**Adjusting biaxial strain in the (100) plane to reach a set effective electron mass for Hf3SiO8 (Immm)**

Calculations with PBEsol in GPAW 26.7.0 are used to find the biaxial strain in the (100) plane at which the effective electron mass of Hf3SiO8 (Immm) equals 0.84 mₑ to within 0.01 mₑ. All structures were first relaxed with r2SCAN and then used as input. Only -2.25, -1.5, -0.75 and 0 % are available as settings for the runs.

Run 1 at −0.75 %: 0.80 mₑ. Since the value is too low and one run does not show the trend, the next run is at −2.25 %. Result: 0.87 mₑ. By a linear estimate the target lies at about −1.61 %. The nearest setting, −1.5 %, is run next and gives 0.84 mₑ. That meets the target of 0.84 mₑ within the set tolerance, so no further runs are needed.